The task is to pick out, from 13 crystals of space group P3m1 that contain carbon, one with a density of states near the Fermi level of 0.216 states/eV per atom within 0.020 states/eV per atom. The candidates are calculated singly with SCAN in VASP 6.6.1. For the geometry, we relied on structures relaxed earlier with r2SCAN.

For guidance we have the mean atomic mass of all candidates, as follows:

| candidate | mean atomic mass (u) |
|---|---|
| Hf2NbSiC4 | 65.8 |
| VWSi2C4 | 42.4 |
| TaNbCN | 75.0 |
| TiNbWC3 | 60.1 |
| MgAl2GeC | 32.6 |
| Si3GeC2 | 30.2 |
| Ti2WSiC4 | 44.5 |
| TaNbWC3 | 82.3 |
| ZrTa2MoC2 | 95.5 |
| Si5C3 | 22.1 |
| GePb3C2 | 119.7 |
| NbSiC2 | 36.3 |
| TiTa2MoC2 | 88.3 |

Earlier results for crystals of space group P3m1 that contain carbon show that those with a higher mean atomic mass mostly have a higher density of states near the Fermi level. We use this to guide the choice. Starting with Si5C3, we get a density of states near the Fermi level of 0.171 states/eV per atom. That is too low, so we moved to a crystal with a higher mean atomic mass: MgAl2GeC, at 32.6 u. It gives 0.134 states/eV per atom. With MgAl2GeC, the value went the wrong way. So the mean atomic mass is only part of the picture, and we continue. To bring the value up to the target, we chose a crystal with a higher mean atomic mass, namely Ti2WSiC4 at 44.5 u. The result is 0.304 states/eV per atom. A linear estimate from the last two results points to a mean atomic mass near 38.3 u. The nearest remaining candidate is NbSiC2 (36.3 u), which gives 0.204 states/eV per atom. That matches the target of 0.216 states/eV per atom, so this crystal is our answer and the search is done.